A search through crystals that contain nickel for a given effective electron mass

We search 10 crystals that contain nickel for an effective electron mass of 0.522 mₑ, within 0.070 mₑ. Each candidate needs its own calculation. These use PBEsol in VASP. For each candidate, the band gap is already known from previous calculations. The table collects them.

| candidate | band gap (eV) |
|---|---|
| Cs2Ni3P2I2 (Fmm2) | 1.235 |
| ScNiP (half-Heusler) | 0.585 |
| Hf4Ni4Si3Pb (P-43m) | 0.564 |
| Ti4Ni3PtGe4 (P-43m) | 0.310 |
| MnNi3F8 (P2/m) | 0.560 |
| Zr4NiPt3Ge4 (R3m) | 0.886 |
| Hf4Ni4SiPb3 (P-43m) | 0.347 |
| Ca2NiPtO6 (P-3m1) | 0.845 |
| BaNi2N2O8 (R-3) | 1.170 |
| TiNiSn (half-Heusler) | 0.445 |

Earlier data on crystals that contain nickel help here. In these, the effective electron mass is mostly larger where the band gap is larger. This tells us which candidate to try.

We begin with Zr4NiPt3Ge4, which gives 1.251 mₑ.

The last result is too high. We therefore try Ca2NiPtO6, whose band gap of 0.845 eV is smaller. This gives 1.104 mₑ.

Too high. We move to a smaller band gap and choose ScNiP (0.585 eV). The result is 1.105 mₑ.

Here the rule of thumb does not hold. The result for ScNiP went the wrong way. The band gap is not the only thing that counts. We try further candidates. We are above the target. Next is TiNiSn, with a smaller band gap of 0.445 eV. Its result is 0.735 mₑ.

Draw a straight line through the last two points. It meets the target at a band gap of about 0.364 eV. We take Hf4Ni4SiPb3, with 0.347 eV, which gives 0.528 mₑ.

The tolerance is met. We have found the crystal we were looking for.